At which pressure does the volume per atom of WTeO6 (P4/mmm) reach 13.32 Å³, within 0.04 Å³? Calculations with PBEsol in the unnamed code answer the question. Calculations are available only at 0, 5, 10 and 15 GPa.

The search begins at 0 GPa, which gives 13.62 Å³. The value found up to this point is too high. Pressure lowers the volume per atom, so the search moves to 5 GPa, where the result is 13.30 Å³. That is close enough to the target of 13.32 Å³, and the search stops here. Between the runs, a value of exactly 13.32 Å³ would lie at roughly 4.69 GPa.